We want the thickness of a film with (110) faces at which CdS (zinc blende) has an electron affinity of 4.41 eV, give or take 0.03 eV. I used PBE in GPAW 26.7.0 to find it. The runs are limited to 6.3, 10.5, 14.6 and 18.8 Å.

The first run, at 14.6 Å, gives 4.56 eV. That is too high. One run doesn't show which way to go, so I made a second one at 18.8 Å. It gives 4.66 eV. That step went the wrong way. So I tried 10.5 Å, on the other side. It gives 4.41 eV. That is close enough to the target of 4.41 eV, and I stopped there.